Target band gap of ScZnInO4 (R3m): scan over biaxial strain in the (0001) plane

The aim was to find the biaxial strain in the (0001) plane at which the band gap of ScZnInO4 (R3m) reached 1.835 eV, within 0.006 eV. This was answered with optB86b-vdW calculations in VASP. The crystal structures had been relaxed with r2SCAN beforehand. The set of settings was fixed in advance at -2, -1, 0, +1 and +2 %, so runs could be made at these values only.

At 0 %, the first run gave 1.818 eV. Too low so far. One run alone could not show the direction, and a second was made at −2 %, with 1.857 eV.

A straight line through the last two runs reached the target at about −0.9 %. The nearest setting available, −1 %, gave 1.838 eV. This was within the tolerance, and the search ended after three runs.